## A search of films that contain silicon for a target minimum direct gap

Here we search 9 films that contain silicon for one with a minimum direct gap of 1.406 eV, accepting a deviation of 0.100 eV. The calculations, made one candidate at a time, use PBE in GPAW. We start from earlier calculations, which provide the mean nearest-neighbour distance of each candidate. The following table summarizes them.

| candidate | crystal structure | film | mean nearest-neighbour distance (Å) |
|---|---|---|---|
| BaLi2Si(100) | Pmmn | 9.3 Å | 2.7830 |
| SiO2(100) | P4_32_12 | 7.6 Å | 1.6381 |
| Si3C(100) | Fmm2 | 8.5 Å | 1.8861 |
| SiS2(110) | I-42d | 11.4 Å | 2.1082 |
| Si2GeC(100) | Pmn2_1 | 8.6 Å | 2.0069 |
| SiSnC2(11-20) | R3m | 5.0 Å | 1.8510 |
| SiSn2C(11-20) | P3m1 | 3.9 Å | 2.1952 |
| Si3Se2O4(100) | – | 8 Å, Se at the surface | 1.7693 |
| SiGeO4(001) | P2/c | 7.0 Å | 1.7245 |

Earlier results for films that contain silicon show that those with a larger mean nearest-neighbour distance mostly have a smaller minimum direct gap. We use this trend to guide our choice.

A first calculation is made for SiSnC2(11-20). The result is 0.195 eV. Since the value is too low, the next candidate should have a smaller mean nearest-neighbour distance. We take SiO2(100) (1.6381 Å) and find 5.496 eV. From a straight line through the last two results we estimate a mean nearest-neighbour distance of about 1.8024 Å. The best match among the remaining crystals is Si3Se2O4(100) (1.7693 Å), for which we find 3.601 eV. In summary, the search closes without a result. The results so far and the guiding rule point to a mean nearest-neighbour distance between 1.7693 Å and 1.8510 Å, but no untried candidate lies in that range. Across three runs, the closest value was 0.195 eV, obtained for SiSnC2(11-20).